One at a time, candidates from 10 single layers are calculated with LDA in VASP until one shows an effective electron mass of 0.435 mₑ, within 0.020 mₑ. Relaxation of the crystal structures had been done with PBEsol before the present calculations. From earlier calculations, the band gaps of the candidates are as follows.

```
candidate  band gap (eV)
AgSbBr4             1.27
LiSbBr4             1.94
SbCl3               2.72
Bi2S3               1.39
In2S3               1.63
AsCl3               2.92
BiCl3               3.29
CuSbBr4             0.57
InCl3               3.85
NaSbBr4             1.92
```

The choice of candidates rests on earlier results for single layers: in these, a larger band gap usually comes with a larger effective electron mass.

1. The calculation for the first candidate, BiCl3, yields 0.700 mₑ.
2. The value exceeds the target, so the search moves to a smaller band gap, taking NaSbBr4 (1.92 eV). Its result is 0.445 mₑ.

The result agrees with 0.435 mₑ within the tolerance, which identifies this crystal as the one sought.